For AsI3 (R-3) we search for the strain along [1-100] under uniaxial stress that gives a mean nearest-neighbour distance of 2.6724 Å within 0.0006 Å. Each run is an r2SCAN+D3(BJ) calculation in VASP. Runs are possible only at -1, 0, +1 and +2 %.

Starting point: 0 %, which gives 2.6694 Å. Too low, but one point says nothing about the direction. A second run at +2 % gives 2.6607 Å. A linear estimate from the last two runs points to about −0.7 %. We run at the closest available setting, −1 %, and get 2.6727 Å. That is within the tolerance, so the search ends here.